Using VASP at the HSE03 level, we calculate the band gap of 10 crystals of space group P4/nmm one at a time until a value of 4.540 eV, within 0.090 eV, is found. Structural relaxation was carried out beforehand at the PBE level. Known values of the mean atomic mass for all candidates are summarised as follows.

```
candidate  mean atomic mass (u)
BaZnAsF                    74.2
KLiTe                      57.9
NbPO5                      29.1
BaZnBiF                   107.7
WO3                        58.0
SrSnN2                     58.6
BaZnPF                     63.2
YInN2                      57.9
ScInN2                     46.9
NaMgAs                     40.7
```

In the case of crystals of space group P4/nmm, earlier work shows that a higher mean atomic mass is largely associated with a smaller band gap, and the search is steered accordingly.

We begin with SrSnN2, for which the band gap is 1.304 eV. As this falls short of the target, a crystal with a lower mean atomic mass is chosen next: NbPO5, with 29.1 u, which gives 4.553 eV. The target is reproduced within the tolerance, and this crystal is accordingly selected.